Tuning the reflectance at 589 nm of BeO (P4_2/mnm) by share of O replaced by S

Target: a reflectance at 589 nm of 9.5 % for BeO (P4_2/mnm), within 0.4 %. Calculations with MVS in VASP 6.6.1 search over share of O replaced by S. Before these calculations, each structure was relaxed with HSE06. Only the settings 0, 25, 87.5 and 100 % are available for runs.

Starting at 0 % gives 6.0 %.

The first run sat at the edge of the settings and fell short. Only one side is left to try. 25 % comes next and yields 9.5 %. The result lies within tolerance, and the search is complete after two runs.